### Which of the crystals of three elements has the wanted effective hole mass

Which of 8 crystals of three elements has an effective hole mass of 2.09 mₑ, within 0.06 mₑ? The effective hole mass is calculated for one candidate at a time. The calculations use SCAN in VASP. These calculations used fixed structures. They had been relaxed earlier with r2SCAN.

For each candidate, the band gap has already been calculated. The values are collected below.

```
candidate,band gap (eV)
TiSi2O6 (C222),4.7
MgSO4 (Cmcm),6.6
Si5SnN8 (Pm),3.5
Ge3Sn9O16 (C222),1.7
ScInN2 (P4/nmm),0.9
ZrGeO4 (P2_1/c),3.1
Si4GeSn (P3m1),0.4
GaInS3 (R3c),0.7
```

Among crystals of three elements, a larger band gap mostly goes with a larger effective hole mass. Earlier results show this. We use it to pick the next candidate.

1. The first calculation is for Si5SnN8. It gives an effective hole mass of 1.22 mₑ.
2. The value is too low. The next crystal, MgSO4, has a larger band gap: 6.6 eV. It gives 2.12 mₑ.

The search ends here. This crystal is the one sought.